At which pressure does the density of Au2Bi2PNCl2 (R3m) come to 8.4 g/cm³, within 0.1 g/cm³? We answer this with rVV10 calculations in the unnamed code. The settings we can compute are limited to 0, 1.5, 3 and 4.5 GPa.

At 0 GPa, the first run gives 7.7 g/cm³. So far the result is too low. We know that pressure raises the density, and that points the search toward 3 GPa. The run with 3 GPa gave 8.2 g/cm³. Drawing a straight line through the last two results puts the target at about 4.2 GPa. We run at 4.5 GPa, the closest setting available, and get 8.4 g/cm³. This meets the target of 8.4 g/cm³ within the tolerance, so no further runs are needed.